At which share of Te replaced by S does the lattice parameter a of WTe2 (single layer) come to 3.23 Å, within 0.01 Å? We determine this with PET-OMAD-S in UPET 0.3.1. The available settings are 0, 25, 62.5, 87.5 and 100 %, and no others.

The search begins at 25 %, where the result is 3.35 Å. The result exceeds the target, but one run alone does not indicate the direction. A second run at 62.5 % gives 3.23 Å. This is close enough to the target of 3.23 Å, which ends the search after two runs.